A transverse speed of sound of 2.126 km/s, within 0.050 km/s, is sought among 10 crystals of the Cu3Au type that contain platinum. Candidates are calculated one after another with PET-OMat-S in UPET 0.3.1.

Earlier calculations provide the volume per atom of all candidates. They are collected in the table below.

| candidate | volume per atom (Å³) |
|---|---|
| AlPt3 | 15.0 |
| Pt3Ru | 15.2 |
| NiPt3 | 14.5 |
| PtRu3 | 14.2 |
| PdPt3 | 15.5 |
| Pt3Pb | 17.6 |
| Pt3Sn | 16.7 |
| Ni3Pt | 12.1 |
| CoPt3 | 14.6 |
| Fe3Pt | 13.1 |

The search was guided by earlier results for crystals of the Cu3Au type that contain platinum. In these, the transverse speed of sound is mostly lower where the volume per atom is larger.

Pt3Ru is calculated first. Its transverse speed of sound comes out as 2.054 km/s. This is too low. A crystal with a smaller volume per atom is next. This is AlPt3, with a volume per atom of 15.0 Å³. It gives 2.152 km/s. The value for AlPt3 is 2.152 km/s, which meets the target of 2.126 km/s. Two runs were needed.